The aim is to identify, among 15 crystals that contain sulfur, a crystal whose mean nearest-neighbour distance is 2.32 Å within 0.01 Å. Candidates are calculated sequentially with PBEsol, using GPAW. Known values of the mean atomic mass are available for all candidates and are given in the following table.

```
candidate,mean atomic mass (u)
Li2AuAsS4 (P-42m),52
AlBiS3 (R3c),66
Pb8Se5S3 (P2/m),134
CuSbS2 (R-3m),62
Zn2GaAgS4 (Pmn2_1),55
HfSn3S8 (R-3m),66
ZrS (NiAs type),62
ZrHfS4 (I-4m2),66
Ga2GeS (I-42d),61
Hg2SeS (P-4m2),128
YNbCS (R3m),56
Li4Mg2Sn2SeS7 (P1),39
AuS (zinc blende),115
ZnS (P6_3mc),49
MnZnCdS3 (Imm2),55
```

Earlier results for crystals that contain sulfur show that those with a higher mean atomic mass mostly have a larger mean nearest-neighbour distance. This guides the choice of candidates.

For the first candidate, Pb8Se5S3, the mean nearest-neighbour distance comes out as 3.00 Å. The result is too high. The next candidate therefore has a lower mean atomic mass: ZnS, at 49 u, which gives 2.32 Å. This meets the target within the tolerance, and the crystal sought is thus identified.